Target: a minimum direct gap of 1.46 eV (tolerance 0.02 eV) for ZnTe (zinc blende), adjusted through the pressure. Method: LDA, GPAW. Within this data set, the setting takes the values 0, 1.5, 3 and 4.5 GPa only.

At 3 GPa, the first calculation yields 1.58 eV.

This is above the target. A single run does not show which direction to take, so a second run was made at 1.5 GPa, giving 1.46 eV. The result agrees with the target of 1.46 eV within the tolerance, so no further runs were made.